Finding a crystal with a chosen density among crystals that contain nickel

The aim is to find which of 10 crystals that contain nickel has a density of 9.697 g/cm³, to within 0.300 g/cm³. The density is calculated with PBE in CP2K 2026.2, one candidate at a time. Each candidate is listed below together with its mean atomic mass, which is already known.

<table>
<tr><th>candidate</th><th>structure</th><th>mean atomic mass (u)</th></tr>
<tr><td>CdNi3C</td><td>Pm-3m</td><td>60.10</td></tr>
<tr><td>CoNi4Si10</td><td>C2/m</td><td>38.30</td></tr>
<tr><td>Al2NiCu</td><td>P2/m</td><td>44.05</td></tr>
<tr><td>YNi2B2C</td><td>I4/mmm</td><td>39.99</td></tr>
<tr><td>AlNi3C</td><td>Pm-3m</td><td>43.01</td></tr>
<tr><td>Co3NiSi4</td><td>R3</td><td>43.48</td></tr>
<tr><td>NiHg</td><td>P4/mmm</td><td>129.64</td></tr>
<tr><td>Ni3Pt</td><td>Cu3Au type</td><td>92.79</td></tr>
<tr><td>TiAlNi6</td><td>P4/mmm</td><td>53.38</td></tr>
<tr><td>CrNi2S4</td><td>spinel</td><td>42.52</td></tr>
</table>

In earlier results for crystals that contain nickel, a higher density was mostly found where the mean atomic mass was higher. This relation, limited to crystals that contain nickel, is used to select candidates.

The search starts with NiHg, which gives 13.614 g/cm³. Too high, so the search moves to a lower mean atomic mass. Ni3Pt, at 92.79 u, yields 12.494 g/cm³. The result is above the target, which points to a crystal with a lower mean atomic mass. CdNi3C, whose mean atomic mass is 60.10 u, gives 8.640 g/cm³. The search was closed after three runs without a match. On the results so far and the rule guiding the search, the crystal sought should have a mean atomic mass between 60.10 u and 92.79 u, yet none of the untried candidates falls within that interval. The closest value found was that of CdNi3C, at 8.640 g/cm³.